# Adjustment of share of Pd replaced by Au to obtain a given density in Pd (fcc)

This section determines the share of Pd replaced by Au at which the density of Pd (fcc) reaches 17.90 g/cm³, within 0.40 g/cm³. The question is answered by calculations with EAM in LAMMPS. The set of permitted settings comprises 0, 25, 50, 75 and 100 % and nothing beyond these.

At 0 %, the first run produces a value of 12.01 g/cm³. The search began at the edge of the range of settings, where the computed value proved too low. All remaining candidates lie on a single side, and among them 50 % is examined next, with a result of 15.91 g/cm³. A linear estimate based on the last two results places the target near 76 %. The run is therefore made at 75 %, the closest available setting, and yields 17.66 g/cm³. With this result the target of 17.90 g/cm³ is met within the tolerance, and the search is complete.